# The formation energy of crystals of space group Amm2: a search for a target value

We seek, among 10 crystals of space group Amm2, a crystal with a formation energy of −0.4326 eV/atom. A deviation of 0.0700 eV/atom is accepted. Each candidate is calculated separately with PBE, using CP2K.

Earlier calculations give the mean nearest-neighbour distance for every candidate. The following table lists them.

| candidate | mean nearest-neighbour distance (Å) |
|---|---|
| Cd2SeSO8 | 1.7124 |
| ZrSiGe2 | 2.5436 |
| Rb6SbPTe8 | 3.0160 |
| Ta2WMo3 | 2.7382 |
| TiGe2SnO6 | 1.9276 |
| KScSn2O6 | 2.1167 |
| HfTaSi4 | 2.5512 |
| La2AlGa3Ni2 | 2.6565 |
| Ta3NbO10 | 1.8682 |
| TaSbO5 | 1.9450 |

The choice is guided by a trend. For crystals of space group Amm2, those with a larger mean nearest-neighbour distance mostly show a higher formation energy. We begin with TaSbO5. The result is −1.8607 eV/atom. Too low. We move to a larger mean nearest-neighbour distance and select Ta2WMo3, with 2.7382 Å. There the value is −0.0858 eV/atom. A linear estimate from the last two results points to a mean nearest-neighbour distance near 2.5832 Å. The closest candidate left is HfTaSi4, with 2.5512 Å. Its value is −0.4221 eV/atom. With this result the target is met. The search ends here.